### Finding the biaxial strain in the (0001) plane at which Mg4TeSeS2 (P3m1) reaches a target band gap

To find the biaxial strain in the (0001) plane that brings the band gap of Mg4TeSeS2 (P3m1) to 3.08 eV (tolerance 0.03 eV), we ran a series of GLLB-SC calculations in GPAW 26.7.0. Each structure had been relaxed with PBEsol before the present calculations. Within this study, runs can be made at -2, -1, 0, +1 and +2 % and at no other setting.

Starting from 0 %, we obtain 3.22 eV.

The value exceeds the target, and with a single run the direction is unknown. At +2 %, a second calculation gives 3.46 eV.

From a straight line through the two most recent points, the target lies at roughly -1.2 %. At -1 %, the closest setting available, we obtain 3.08 eV.

No further settings were tried, as this value falls within the tolerance. The search thus required three runs.

Below, each run discussed in this section is listed in the sequence in which it was made.

| strain (%) | band gap (eV) |
|---|---|
| 0 | 3.22 |
| 2 | 3.46 |
| -1 | 3.08 |